This record addresses the following question: which of 13 crystals of space group Pm-3m has a mean nearest-neighbour distance of 2.126 Å, within 0.040 Å? The mean nearest-neighbour distance is calculated for one candidate at a time with LDA in GPAW.

For every candidate, the mean atomic mass is available in advance, as shown here.

```
candidate  mean atomic mass (u)
ScAl3N4                   22.74
CaB6                      14.99
Ba3BiN                   127.00
ScAg3C                    76.12
LaRh3B                    91.69
Sc3TlB                    70.01
Y4P3S                     60.08
BaSr3Te4                 113.82
InNi3N                    60.98
HfV3C4                    47.42
ScRh3B                    72.90
ZrNb3C4                   52.25
YRh3B                     81.69
```

The choice of candidate is guided by earlier results for crystals of space group Pm-3m: where the mean atomic mass is higher, the mean nearest-neighbour distance is mostly larger as well.

Calculated first, Y4P3S has a mean nearest-neighbour distance of 2.759 Å.

The value is above the target. Next comes a crystal with a lower mean atomic mass: CaB6, at 14.99 u. Its result is 1.843 Å.

On a straight line through the last two points, the target corresponds to a mean atomic mass of approximately 28.92 u. The nearest remaining crystal, ScAl3N4 (22.74 u), gives 2.076 Å.

Since the result is below target, HfV3C4 is chosen for its higher mean atomic mass of 47.42 u. It gives 2.118 Å.

This crystal is the one that was sought, and the search ends here.